For Ni3PdGe4 (Pm), we look for the strain along [001] under uniaxial stress that gives a volume per atom of 13.80 Å³ (within 0.01 Å³). Calculations with PBEsol in VASP will tell us. We can only run the calculation at a fixed set of settings. These are -2.25, -1.5, -0.75 and 0 %.

We start at 0 %. The result is 13.82 Å³. Physics tells us that stretching a crystal usually gives it more volume. The value is too high, so we step to -1.5 %. The result is 13.75 Å³.

From a straight line through the last two results, we expect the target near -0.43 %. The nearest setting on offer is -0.75 %. There we get 13.79 Å³. That meets the tolerance. No further runs are needed.